### Reaching a target band gap in MnGeO3 (R-3) by varying the pressure

The task is to find the pressure that brings the band gap of MnGeO3 (R-3) to 1.99 eV, within 0.01 eV. Each run is an r2SCAN calculation in GPAW 26.7.0. Runs are available only at 0, 5, 10, 15 and 20 GPa.

We begin at 0 GPa. The result is 1.86 eV.

The search starts at the edge of the range of settings. That first value is already too low. So every remaining candidate lies on one side. Next comes 10 GPa. The result is 1.99 eV. That result is close enough to the target of 1.99 eV. The search stops here.